# Which of the films with (10-10) faces has the wanted surface energy

Calculations in Quantum ESPRESSO 7.5 with PBEsol give the surface energy of one candidate at a time. The search covers 11 films with (10-10) faces. The target is 1.94 J/m², within 0.10 J/m².

From earlier calculations, we already have the mean nearest-neighbour distance for each candidate:

| candidate | crystal structure | film | mean nearest-neighbour distance (Å) |
|---|---|---|---|
| Ti2CN(10-10) | R-3m | 5.2 Å | 1.944 |
| MoC(10-10) | NiAs type | 5.0 Å | 2.089 |
| Hf2S(10-10) | P6_3/mmc | 8.7 Å | 2.545 |
| Sc2AlN3(10-10) | P-3m1 | 8.0 Å | 1.995 |
| VMoN2(10-10) | P-3m1 | 4.8 Å | 2.008 |
| CrTe(10-10) | NiAs type | 14.0 Å | 2.775 |
| CaLiP(10-10) | P-62m | 18.0 Å | 2.696 |
| TiNbC2(10-10) | R-3m | 4.5 Å | 2.024 |
| Ni6Cu2AuSn3(10-10) | P-3m1 | 3.6 Å | 2.417 |
| MnPdTe2(10-10) | P-3m1 | 14.3 Å | 2.743 |
| HfTiN2(10-10) | P-3m1 | 7.9 Å | 2.120 |

Earlier results for films with (10-10) faces show a trend. Those with a larger mean nearest-neighbour distance mostly have a lower surface energy. This guides the choice. We start with CaLiP(10-10). The result is 1.08 J/m². Below target, so the search turns to a smaller mean nearest-neighbour distance. Ni6Cu2AuSn3(10-10) has 2.417 Å and gives 1.66 J/m². Too low. We move to a smaller mean nearest-neighbour distance and pick HfTiN2(10-10) (2.120 Å). The result is 1.89 J/m². This is within the tolerance. It is the crystal we were looking for.